Among 14 crystals that contain palladium, a crystal with a density of 8.869 g/cm³ within 0.200 g/cm³ is sought. The density is obtained for one candidate after another from AM05 calculations in SIESTA. The mean atomic masses of the candidates are known beforehand and are tabulated below.

| candidate | mean atomic mass (u) |
|---|---|
| Ag2PdSiO4 (I-4m2) | 51.78 |
| AgAuPdSn (Pmn2_1) | 132.49 |
| LiPd2Ge (Heusler) | 73.10 |
| AlPd (Pnma) | 66.70 |
| GaPd5P (P4/mmm) | 90.40 |
| PdPt3 (Cmmm) | 172.91 |
| Ni2Pd2Si3Ge (Pm) | 60.89 |
| AgPd (P4/mmm) | 107.15 |
| AgPd (P3m1) | 107.15 |
| CuPd (CsCl type) | 84.98 |
| CoPd3SiGe3 (Pm) | 78.02 |
| PdPtSi2 (Pmn2_1) | 89.42 |
| CuPd2Sn (Heusler) | 98.77 |
| SrCaPd4P4 (Cmmm) | 67.73 |

Earlier results for crystals that contain palladium show that those with a higher mean atomic mass mostly have a higher density. This guides the choice of the next candidate.

1. The initial candidate is Ni2Pd2Si3Ge, which gives 7.501 g/cm³.
2. The result lies below the target, so LiPd2Ge is taken next because of its higher mean atomic mass of 73.10 u. It gives 9.005 g/cm³.

The search is therefore complete, with this crystal as the result after two runs.